For SrAl2Si2 (P-3m1), the ionisation energy depends on the thickness of a film with (11-20) faces. The aim is an ionisation energy of 3.765 eV, within 0.009 eV. We calculate it with r2SCAN in VASP 6.6.1. The crystal structures had been relaxed beforehand with PBEsol. Calculations are available only at the following settings: 6.3, 8.4, 10.4 and 12.5 Å.

The first run, at 12.5 Å, gives 3.642 eV.

The value from the first run is too low. That run used the outermost setting, so nothing lies further in that direction. We therefore turn to 10.4 Å, and obtain 3.694 eV.

The step was in the right direction but too small. The next setting is 8.4 Å. There the value is 3.767 eV.

The target of 3.765 eV is thus met. The search required three runs.